## Thickness of a film with (10-10) faces required for a target surface energy in V2AlC (P6_3/mmc)

The task is to find the thickness of a film with (10-10) faces at which the surface energy of V2AlC (P6_3/mmc) reaches 2.802 J/m², within 0.010 J/m². This is determined by calculations with PBE in Quantum ESPRESSO. Runs are limited to 5, 7.6, 10.1 and 12.6 Å.

The first run, at 7.6 Å, gives 3.056 J/m².
This is above the target. Since one run does not show which direction to take, a second run is made at 10.1 Å. It gives 3.059 J/m².
The previous step led away from the target, so 5 Å, on the other side, is tried next. The result is 2.799 J/m².
The result is within the tolerance, so no further runs are needed. Total: three runs.